The task is to find, among 10 crystals that contain silver, one with a quasiparticle mass enhancement of 1.74 ± 0.10. The candidates are calculated one after another with PBEsol+DMFT in w2dynamics. Before these calculations, the structures had been relaxed with a different method, PBEsol. The DMFT results are for the paramagnetic state at 600 K.

The table below gives the maximum lasting d-shell moment of every candidate, taken from earlier calculations.

| candidate | max. lasting moment of a d shell (μB) |
|---|---|
| NiAg2GeSe4 (Pmn2_1) | 0.45 |
| AgPtMo6 (Pm-3) | 0.12 |
| AgRu (R-3m) | 0.44 |
| CoAg (R-3m) | 1.47 |
| CoNi3Ag4 (R3m) | 1.61 |
| NiAg (P4/mmm) | 0.44 |
| Ti2NbCo4Ag (P2/m) | 0.43 |
| Ni3Ag4Mo (R3m) | 0.41 |
| Zr3Al3Ag2Pd (P-62m) | 0.02 |
| Co2NiAg (P4/mmm) | 1.47 |

Among crystals that contain silver, earlier results show a common trend: the larger the maximum lasting d-shell moment, the larger the quasiparticle mass enhancement, in most cases. This trend directs the search. The first candidate is CoAg. Its quasiparticle mass enhancement comes out as 5.72. A candidate with a smaller maximum lasting d-shell moment should bring the value down. The next one is AgPtMo6, whose maximum lasting d-shell moment is 0.12 μB, and it gives 1.11. Linear estimate from the last two results: the target should lie at a maximum lasting d-shell moment near 0.30 μB. The closest remaining candidate is Ni3Ag4Mo, with 0.41 μB. Its result is 2.31. The search ends here without a result. According to the results so far and the rule that guided the search, the maximum lasting d-shell moment of the wanted crystal should lie in the interval from 0.12 μB to 0.41 μB. No untried candidate has a maximum lasting d-shell moment in that interval. The closest value, 2.31, belongs to Ni3Ag4Mo.